Finding the biaxial strain in the (0001) plane that gives Mg2ZnO3 (P-3m1) the wanted minimum direct gap

This memo tracks a search on Mg2ZnO3 (P-3m1). The biaxial strain in the (0001) plane is varied until the minimum direct gap is 3.914 eV within 0.020 eV. All runs use r2SCAN in VASP. Runs are possible at -2.4, -1.2, 0, +1.2 and +2.4 % only.

We begin at 0 % and get 3.768 eV.

The result falls short. A second setting is needed to see the slope. At −2.4 % we get 3.927 eV.

The target was 3.914 eV. This result is within the tolerance, so the search stops.